## Setting the pressure to match a wanted lattice parameter a for ZrHfO4 (P-4m2)

We want to find the pressure at which ZrHfO4 (P-4m2) has a lattice parameter a of 3.585 Å, give or take 0.001 Å. The runs use PBE in VASP 6.6.1. The set of settings that can be run is fixed to 0, 2, 4 and 6 GPa.

Our first setting is 0 GPa, which gives 3.605 Å. The result so far is too high. Since pressure usually shortens the lattice parameters, the next run moves to 4 GPa, which gives 3.586 Å. Since the value is within the tolerance, the workflow stops at this point.